## The pressure at which FeNi2Ir (Pmm2) reaches the maximum atomic spin moment I was after

For FeNi2Ir (Pmm2), I searched for the pressure that sets its maximum atomic spin moment to 2.71 μB, within 0.01 μB, using PW91 in VASP. The atomic positions and cells had been relaxed with PBE before I ran these calculations. Only the following settings could be computed: 0, 3, 6 and 12 GPa.

The first calculation, at 0 GPa, comes out at 2.78 μB.
At the edge of the available range, the first setting gives a value above the target. The search is thus restricted to one side. Setting 6 GPa is tried next and yields 2.70 μB.
This is within the tolerance, so the search is over.